For Si5Ge6Sn (Pm), the lattice parameter c depends on the share of Ge replaced by C. The aim is a lattice parameter c of 8.9112 Å, within 0.3000 Å. We calculate it with PBEsol in the unnamed code. The choice of setting is limited. A run can be made at 0, 16.7, 83.3 and 100 % only.

The search starts at 100 %, which gives 7.7496 Å. The value from the first run is too low. That run used the outermost setting, so nothing lies further in that direction. We therefore turn to 83.3 %, and obtain 8.1582 Å. Progress was made, but not enough. Moving further, to 16.7 %, we obtain 9.5249 Å. Neither 16.7 % nor 83.3 % gives a result within the tolerance, although the target of 8.9112 Å lies between them. No other setting lies in between. The closest result is 9.5249 Å, from 16.7 %. A straight line between the two points meets the target near 47 %.

The table gives every run from the steps above. Rows follow the order of calculation.

| share replaced (%) | c (Å) |
|---|---|
| 100 | 7.7496 |
| 83.3 | 8.1582 |
| 16.7 | 9.5249 |